The question is which biaxial strain in the (100) plane brings the in-plane stress of Ba2HfTiO6 (P4/mmm) to 9.23 GPa, with a tolerance of 1.00 GPa. It is answered with MACE-MPA-0 calculations in MACE. Only the following settings can be computed: -3, -1.5, +1.5 and +3 %.

Starting at -3 %, the result is -11.45 GPa. The next run uses +1.5 % and gives 4.68 GPa. It was chosen because the value so far is too low and more stretching needs more tensile stress. The linear estimate from the last two runs is about +2.8 %. The closest setting that can be run is +3 %, and it gives 8.81 GPa. This run is within the tolerance. No further settings are tried.